**Finding the biaxial strain in the (110) plane that gives NaGdGa6 (P4/mmm) its desired volume per atom**

Calculations with CHGNet 0.3.0, performed in the chgnet package, are used to locate the biaxial strain in the (110) plane at which NaGdGa6 (P4/mmm) has a volume per atom of 19.240 Å³, within 0.020 Å³. Calculations are available only at the following settings: -4.5, -3, -1.5 and 0 %.

The first run, at 0 %, gives 19.689 Å³. It is well established that stretching a crystal usually gives it more volume. As the current result was too high, the setting -1.5 % was the sensible next choice, and it returned 19.540 Å³. On a linear estimate from the last two runs, the target lies near -4.5 %. The nearest setting on offer is -4.5 %, with a result of 19.246 Å³. The value is acceptably close to 19.240 Å³, and no further runs are required.